Task: find the share of Zn replaced by Cu at which the lattice parameter b of Zn4Te2SeS (Amm2) reaches 8.3622 Å, within 0.0200 Å. Each trial is a PBE calculation in VASP. For this exercise, the available settings are limited to 0, 6.25, 12.5 and 25 %.

A first calculation at 25 % yields 8.0147 Å. Since the starting setting was an extreme one and its result came out too low, the search can only move in one direction. Trying 6.25 % gives 8.2534 Å.

Continuing in the same direction, a run at 0 % yields 8.3486 Å. That is close enough to 8.3622 Å: 0 % gives 8.3486 Å, and three runs were needed.